At which pressure does the density of ZrZnAgC2 (I-4m2) reach 5.14 g/cm³, within 0.01 g/cm³? To answer this, we ran r2SCAN calculations in the unnamed plane-wave code. We only have calculations at 0, 1.5, 3 and 6 GPa, so those are the settings to choose from.

At 0 GPa, the first result is 5.07 g/cm³. The value so far is too low. Since pressure raises the density, the next setting to try is 1.5 GPa, which gives 5.14 g/cm³. This lands within the tolerance around the target of 5.14 g/cm³, so no further runs are needed.